Finding the pressure at which Rh (hcp) reaches the wanted change in volume per atom

At which pressure does the change in volume per atom of Rh (hcp) come to -2.0 %, within 0.1 %? We answer this with PET-OMat-S calculations in UPET 0.3.1. At present, runs can be done only at 1.5, 3, 4.5 and 6 GPa.

The first run, at 1.5 GPa, gives -0.6 %. Result of the first run: too high, at the end of the range of settings. The search therefore continues on the one remaining side, with 3 GPa, which gives -1.3 %. The last two runs, joined by a straight line, point to about 4.5 GPa. The nearest setting available is 4.5 GPa, which gives -2.0 %. The target, -2.0 %, is met within tolerance. Search complete.